The question here is which pressure gives RuO4 (C2/c) a lattice parameter c of 8.6299 Å, within 0.0200 Å, and we settled it with HSE06+D3 calculations in VASP. The available runs are restricted to 0, 1, 2 and 3 GPa, and intermediate settings were not computed.

The first run, at 2 GPa, gives 8.2557 Å. So far the result is too low. Because pressure usually shortens the lattice parameters, the search continued with 1 GPa and obtained 8.4042 Å. From a straight line through the two latest points, the target should lie at about −0.5 GPa. The closest setting, 0 GPa, gives 8.6259 Å. That is close enough to the target, 8.6299 Å, and the search stops here after three runs.

All of these runs are collected in the following table in the order in which they were carried out.

| pressure (GPa) | c (Å) |
|---|---|
| 2 | 8.2557 |
| 1 | 8.4042 |
| 0 | 8.6259 |